### Finding the biaxial strain in the (0001) plane that gives Al2PN (P3m1) a chosen strain normal to the plane

At what biaxial strain in the (0001) plane does the strain normal to the plane of Al2PN (P3m1) reach -0.49 %, within 0.10 %? Calculations with PBEsol in VASP 6.6.1 answer this. Each run must use one of the listed settings. These are -2, -1, +1 and +2 %.

At -1 %, the first run gives 0.77 %. Here the result is too high. It is known that a crystal that is stretched in a plane usually gets thinner across it. Following this, we try +2 %. It yields -1.02 %.

Draw a straight line through the last two results. It hits the target at about +1.1 %. We run the nearest setting, +1 %, and get -0.51 %. The result matches -0.49 % within the tolerance. We stop here.

Here are the runs, in the order in which they were carried out.

```
strain (%)	normal strain (%)
-1	0.77
2	-1.02
1	-0.51
```